## Finding the biaxial strain in the (001) plane that gives VC (rock salt) a chosen volume per atom

Calculations with GFN1-xTB, run in tblite 0.8.0, can tell us at which biaxial strain in the (001) plane the volume per atom of VC (rock salt) comes to 8.661 Å³, within a tolerance of 0.020 Å³. It helps to keep in mind that the calculations cover just -2, -1, 0, +1 and +2 %, and nothing beyond these settings.

We begin at 0 %, which gives 8.793 Å³. The value so far is too high. Since stretching a crystal usually gives it more volume, the next setting to try is -1 %, on the side this points to. It gives 8.671 Å³. That result lies within the tolerance, and the search ends here, after two runs.